Target: a mean nearest-neighbour distance of 2.232 Å for Mg2ZnHgO4 (P4/mmm), within 0.002 Å. I vary the biaxial strain in the (100) plane and calculate with PBEsol, using CP2K. I can only run the calculation at 0, +0.5, +1 and +1.5 %.

At 0 % the result is 2.246 Å. Since the first run sat at an extreme setting and gave too high a value, only one direction is left to search. The next run used +1 %. It gave 2.221 Å.

From a straight line through the last two runs: about +0.56 %. Next run at +0.5 %, the closest I can use. Result: 2.233 Å. This result is within the tolerance, so no further runs are needed.